## Reaching a set density in Ba2SnO4 (I4/mmm) by varying the biaxial strain in the (110) plane

Which biaxial strain in the (110) plane puts the density of Ba2SnO4 (I4/mmm) at 6.625 g/cm³, within 0.020 g/cm³? Calculations with MACE-MPA-0 in MACE settle it. Runs are only available at -3, -1.5, 0, +1.5 and +3 %.

Starting at 0 %: 6.376 g/cm³. So far the result is too low. Because stretching a crystal usually lowers its density, the setting moves to -1.5 %, which gives 6.497 g/cm³. A straight line through the last two runs reaches the target at about -3.1 %. The nearest available setting is -3 %, which gives 6.619 g/cm³. That meets the target of 6.625 g/cm³ within the tolerance, so no further runs are needed.